Determination of the pressure that gives CaCO3 (Ama2) a specified volume per atom

For CaCO3 (Ama2), the pressure is sought at which the volume per atom equals 11.74 Å³ within a tolerance of 0.09 Å³. The volume per atom is calculated with PBE using VASP. Calculations are available only at 0, 2.5, 5 and 10 GPa.

The search begins at 0 GPa, where the result is 12.85 Å³. So far the result is too high. It is known that pressure lowers the volume per atom. The search therefore moves to 2.5 GPa, and the result there is 12.28 Å³. On a linear estimate from the last two points, the target would be met at about 4.9 GPa. A run at 5 GPa, the nearest setting available, gives 11.78 Å³. This lies within the tolerance, and no further runs are required.